## Finding the right shear strain between [1-100] and [11-20] for a chosen minimum direct gap in Ge2SnN4 (R3m)

We look for the shear strain between [1-100] and [11-20] that gives Ge2SnN4 (R3m) a minimum direct gap of 0.89 eV, within 0.01 eV. Each run is a PBEsol calculation in SIESTA. Runs were possible at a fixed set of settings only. These were 0, +1.2, +2.4 and +3.6 %.

We start at 0 %. The result is 0.98 eV. A value that is too high at an end of the range leaves just one direction to go. So the search moves to +2.4 %. This run gives 0.93 eV. Fitting a straight line to the last two runs gives about +4.3 %. So the next run is at +3.6 %. It gives 0.89 eV. This is close enough to the target of 0.89 eV. The search stops after three runs.